# Setting the band gap of BaSrZrSnO6 (F-43m) by varying the strain along [001] under uniaxial stress

Using revPBE in SIESTA, we search for the strain along [001] under uniaxial stress at which the band gap of BaSrZrSnO6 (F-43m) equals 4.186 eV, give or take 0.020 eV. Before these calculations, the structures were relaxed using PBEsol, which is not the method used for the values here. Since calculations could be done at -1.5, 0, +1.5 and +3 % only, the question must be answered among these values.

A first calculation at 0 % yields 4.308 eV.

The result lies above the target, and the direction is not yet known, so we add a run at +3 %. It gives 4.077 eV.

Fitting a straight line to the last two runs puts the target at about +1.6 %. We take +1.5 %, as close as we can get, and find 4.191 eV.

This is within the tolerance, so the search ends here.